The density of crystals that contain selenium and a search for a set value

There are 11 crystals that contain selenium to choose from. We want one with a density of 5.5 g/cm³, give or take 0.1 g/cm³. We calculate one candidate at a time with r2SCAN+D3(BJ) in the unnamed plane-wave code. The table below gives the known mean atomic mass of every candidate.

```
candidate           mean atomic mass (u)
GaSe (C2/m)                           74
Al2In2Se3S (P3m1)                     69
Mo2SeS3 (Pm)                          61
BiSbTeSe2 (Cm)                       123
Sc2Bi2Te3Se3 (Cm)                    113
Zr2Te3Se (P-3m1)                     107
Ga4Te3Se (P-3m1)                      93
Mo4Te3Se5 (Pm)                        97
Al3Ga5Se8 (P3m1)                      66
AlGa2Tl3TeSe5 (Cm)                   109
Sn4Se7S (P3m1)                        88
```

The choice was guided by earlier results for crystals that contain selenium. In that group, those with a higher mean atomic mass mostly have a higher density.

1. First we calculate Zr2Te3Se. It gives 6.0 g/cm³.
2. That value is too high. We move to a lower mean atomic mass and take Mo4Te3Se5, whose mean atomic mass is 97 u. The result is 7.2 g/cm³.
3. For Mo4Te3Se5, the result went the wrong way. The rule of thumb does not hold here. The mean atomic mass alone does not decide the result. The search goes on. Since the result is too high, we look for a lower mean atomic mass. Mo2SeS3 has 61 u. Its result is 5.5 g/cm³.

This is within the tolerance. So this crystal is the one, found after three runs.